This part of the data set asks which of 10 films that contain bismuth has a band gap of 3.8 eV, within 0.1 eV. The band gap is calculated for one candidate at a time with r2SCAN in VASP. The table below lists the mean nearest-neighbour distance of each candidate, taken from earlier calculations.

| candidate | crystal structure | film | mean nearest-neighbour distance (Å) |
|---|---|---|---|
| Al2GaBi3(010) | Imm2 | 6.7 Å | 2.7533 |
| LuBi(001) | rock salt | 18.4 Å | 3.0701 |
| LiBi(110) | P4/mmm | 9.4 Å | 3.0155 |
| Mg3Bi2(11-20) | P-3m1 | 4.7 Å | 2.8940 |
| YPtBi(110) | half-Heusler | 7.2 Å | 2.8263 |
| NaBiF6(001) | Fm-3m | 8.6 Å | 2.0357 |
| Al3BiSbAs(11-20) | P3m1 | 4.3 Å | 2.5320 |
| CdBiS2Br(100) | C2/m | 13.3 Å | 2.5979 |
| NaBi(110) | P4/mmm | 4.8 Å | 3.2099 |
| KBiS2(11-20) | R-3m | 4.2 Å | 2.6773 |

Among films that contain bismuth, earlier results suggest that the band gap mostly falls as the mean nearest-neighbour distance rises. The search uses this to choose the next candidate.

1. NaBi(110) is calculated first, with a result of 0.0 eV.
2. To bring the result up, the search picks a crystal with a smaller mean nearest-neighbour distance: NaBiF6(001) (2.0357 Å). It gives 3.8 eV.

This crystal meets the target of 3.8 eV, which ends the search.